## Searching crystals that contain copper for a wanted elastic constant C12

Using PET-OMat-S in UPET 0.3.1, candidates among 9 crystals that contain copper are calculated one by one until one has an elastic constant C12 within 4.0 GPa of 131.2 GPa. The formation energy of each candidate is known from earlier calculations:

| candidate | structure | formation energy (eV/atom) |
|---|---|---|
| MgCuTe2 | P3m1 | -0.38 |
| ThCu2 | P6/mmm | -0.20 |
| FeCo2Cu | P4/mmm | 0.07 |
| NaLi2HfCuSe4 | P-42m | -1.07 |
| Ti2CuRh | P4mm | -0.37 |
| AlFeCu3Pd3 | P-4m2 | -0.25 |
| CuPtW6 | Pm-3 | 0.15 |
| Ba2CuWSe6 | I4/m | -0.85 |
| CuHgTeS | R3m | -0.06 |

For crystals that contain copper, earlier results suggest that a higher formation energy mostly comes with a higher elastic constant C12. The candidates are picked with this in mind.

The search begins with MgCuTe2, which gives 34.5 GPa.

Below the target: a higher formation energy is needed, and CuPtW6, at 0.15 eV/atom, gives 149.1 GPa.

Drawing a straight line through the last two results gives a formation energy of about 0.07 eV/atom for the target. Next, then, is FeCo2Cu (0.07 eV/atom), with 132.6 GPa.

This is the crystal that was looked for, so the search ends here.